Using PET-OMat-S in UPET 0.3.1, we calculate the mean nearest-neighbour distance of 9 crystals of space group P3m1 one by one until one reaches 2.44 Å, within 0.04 Å. The mean atomic mass of each candidate is already known and is listed in the table below.

| candidate | mean atomic mass (u) |
|---|---|
| Ga2InAsP2 | 65.19 |
| BeSiN2 | 16.28 |
| GaIn2Sb2As | 102.97 |
| Y2MgAu2Sn | 119.13 |
| Ti3Nb3Al2C4 | 43.69 |
| Co2NiCu | 60.03 |
| GaBAsN | 42.37 |
| Si5C | 25.41 |
| TaWC2 | 97.20 |

Within crystals of space group P3m1, the mean nearest-neighbour distance has mostly been larger where the mean atomic mass is higher, according to earlier results. This rule, limited to crystals of space group P3m1, steers the choice of candidates. The first candidate is GaIn2Sb2As, with a mean nearest-neighbour distance of 2.70 Å. Since the result lies above the target, we turn to a crystal with a lower mean atomic mass. This is Ga2InAsP2, at 65.19 u, and it gives 2.42 Å. The search ends with this crystal, after two runs.